### A screen of crystals that contain rhodium for a chosen formation energy

We sought, among 10 crystals that contain rhodium, one with a formation energy of -0.303 eV/atom, within 0.030 eV/atom. The formation energy was calculated for one candidate at a time, using SevenNet-0 in SevenNet.

For every candidate, the mean atomic mass is available beforehand, as listed below.

| candidate | structure | mean atomic mass (u) |
|---|---|---|
| Fe2CoPt3Rh2 | Pmm2 | 120.21 |
| LaRhSi3 | I4mm | 65.22 |
| Fe2Ni2Pt3Rh | Cmmm | 114.65 |
| Al3NiPtRh | P3m1 | 72.94 |
| TaRh6Mo | P-6m2 | 111.80 |
| Rh2SiGe | P2_1/c | 76.63 |
| Nb2Al5Cu2Rh5 | P4mm | 68.74 |
| Nb3Rh | Pm-3n | 95.41 |
| CoNiRh | P3m1 | 73.51 |
| RhRu11 | Pmm2 | 101.22 |

Earlier results for crystals that contain rhodium show that those with a higher mean atomic mass mostly have a higher formation energy, and this trend guided the choice of candidates.

We began with Rh2SiGe, whose formation energy comes out as -0.701 eV/atom. With the value below the target, we turned to RhRu11, whose mean atomic mass is higher at 101.22 u, giving 0.005 eV/atom. Assuming a linear relation between the last two points, the target corresponds to a mean atomic mass of roughly 90.49 u. Among the candidates left, Nb3Rh is closest at 95.41 u, and it yields -0.283 eV/atom. This crystal is therefore the one sought, and the search ended after three runs.